## Workflow record: volume per atom of SiO2 (rutile) controlled by strain along [100] under uniaxial stress

For SiO2 (rutile), the strain along [100] under uniaxial stress was sought at which the volume per atom equalled 7.686 Å³ to within 0.004 Å³. The runs used BKS in LAMMPS. Calculations could be carried out only at -0.75, 0, +0.75 and +1.5 %.

The search began at 0 %, which gave 7.625 Å³.

The current value was too low, and stretching a crystal usually gives it more volume. Accordingly, +0.75 % was chosen as the next setting. Its run gave 7.654 Å³.

Following a straight line through the last two points, the target was expected at about +1.58 %. The next run, at +1.5 %, gave 7.683 Å³.

The tolerance was met at this point, and the search ended.